The target is a lattice parameter c of 4.3849 Å for LaBr3 (P6_3/m), within 0.0050 Å. The setting to vary is the share of Br replaced by Cl. Each run uses PET-MAD-S 1.6+D3(BJ) in UPET. Only the following settings can be computed: 0, 16.7, 66.7, 83.3 and 100 %.

We start at 0 %. The result is 4.5620 Å.
An extreme setting was tried first. The value there is too high. Only one direction is left open. Setting 16.7 % is run next. It yields 4.5157 Å.
Draw a straight line through the last two points. It meets the target near 64 %. At 66.7 %, the closest setting, we get 4.4211 Å.
From the last two runs, a straight line gives about 86 %. We take 83.3 %, the nearest setting. It returns 4.3960 Å.
The last step went the right way but not far enough. So the next run is at 100 %, further on. It gives 4.3697 Å.
No available setting meets the target of 4.3849 Å. It falls between the results for 83.3 % and 100 %. These two settings are neighbours. Neither is close enough. The nearer one is 83.3 % at 4.3960 Å. Linear interpolation puts the target near 90 %.

The table lists every run described above, in the order in which it was made.

| share replaced (%) | c (Å) |
|---|---|
| 0 | 4.5620 |
| 16.7 | 4.5157 |
| 66.7 | 4.4211 |
| 83.3 | 4.3960 |
| 100 | 4.3697 |